The aim here is to find the biaxial strain in the (0001) plane for which AlAgO2 (P6_3/mmc) has a maximum zone-centre phonon frequency without LO shift of 762 cm⁻¹, to within 3 cm⁻¹. Calculations were carried out with VASP at the PBEsol level. Runs are available at 0, +1.5, +3 and +4.5 % and at no other settings.

The first run, at 0 %, gives 782 cm⁻¹. Since the first run was made at an extreme setting and the value obtained was too high, the remaining settings all lie on one side. Of these, +3 % is the next, and it gives 746 cm⁻¹. The last two values, joined by a straight line, point to about +1.7 %. Since +1.5 % is the closest available setting, it was used next and gives 763 cm⁻¹. This lies within the tolerance, and the search ends here.